## Screening crystals of space group C2/m by longitudinal speed of sound

We search 11 crystals of space group C2/m for a longitudinal speed of sound of 6.5 km/s within 0.2 km/s, computing one candidate at a time with PET-OMat-S in UPET.

We start from known values. The next table gives the mean nearest-neighbour distance of each candidate from earlier work.

| candidate | mean nearest-neighbour distance (Å) |
|---|---|
| Co2Rh | 2.499 |
| Cd4Te2SeS | 2.869 |
| Sc4In3N7 | 2.258 |
| FeCo3 | 2.478 |
| Mg2TiMnPt2O8 | 1.972 |
| TaNbV2C4 | 2.147 |
| Ti3CN2 | 2.127 |
| Mn2FeCo5 | 2.453 |
| YInN2 | 2.371 |
| Mn3CrCo4Ge4 | 2.423 |
| Ba3Cu2As4 | 2.764 |

For crystals of space group C2/m, previous calculations show that mean nearest-neighbour distance and longitudinal speed of sound mostly move in opposite directions. A larger mean nearest-neighbour distance thus points to a lower longitudinal speed of sound, and we choose accordingly.

1. For Co2Rh, the first candidate, you obtain 4.8 km/s.
2. The result lies below the target. You move to a smaller mean nearest-neighbour distance and pick Sc4In3N7 (2.258 Å), which yields 7.3 km/s.
3. A linear estimate from the last two results points to a mean nearest-neighbour distance near 2.335 Å. The closest remaining candidate is YInN2 (2.371 Å), which yields 6.2 km/s.

After three runs, the search stops. The results and the search rule put the mean nearest-neighbour distance of the wanted crystal between 2.258 Å and 2.371 Å. No untried candidate falls in this window, so the search returns no crystal. Of all results, YInN2 comes closest, with 6.2 km/s.